### Finding the strain along [100] under uniaxial stress at which TiNbAl6 (Cmmm) reached the volume per atom we wanted

We used the unnamed code with r2SCAN to work out which strain along [100] under uniaxial stress gave TiNbAl6 (Cmmm) a volume per atom of 15.66 Å³, allowing 0.01 Å³ either way. Only the settings -1.5, -1, -0.5 and 0 % are admissible for the calculations.

To begin with we ran at 0 %, and the result was 15.72 Å³.
Since stretching a crystal usually gives it more volume, and our value was too high, we went to -1 % next. It came out at 15.60 Å³.
Going by a straight line through the two latest results, the target sat at roughly -0.50 %. The closest setting on offer was -0.5 %, which came out at 15.66 Å³.
So we had hit the target within the tolerance and stopped.